This search looks for the biaxial strain in the (11-20) plane that brings the electron mean free path at 300 K of NbB2 (P6/mmm) to 7.42 nm within 0.10 nm. All runs use r2SCAN in the unnamed plane-wave code. For now, the runs are limited to the settings -1, 0, +1 and +2 %.

The search begins at 0 %, which gives 6.71 nm.
Since the value is too low and a single run gives no direction, -1 % is tried next, with a result of 7.38 nm.
That is close enough to 7.42 nm, and the search stops after two runs.